Finding the strain along [110] under uniaxial stress that gives Ni3Pt (Cu3Au type) a chosen density

The task: find the strain along [110] under uniaxial stress at which Ni3Pt (Cu3Au type) has a density of 12.88 g/cm³, within 0.01 g/cm³. We calculate with r2SCAN in VASP 6.6.1. The answer has to come from a fixed set of settings, because runs are possible only at -1.5, 0, +1.5 and +3 %.

We start with 0 % and obtain 12.95 g/cm³. The value so far is too high. Since stretching a crystal usually lowers its density, we move to +3 %, which gives 12.80 g/cm³.

The last two runs, joined by a straight line, put the target at about +1.4 %. We take +1.5 % as the nearest setting and find 12.87 g/cm³. That value lies close enough to the target, 12.88 g/cm³, and we stop after three runs.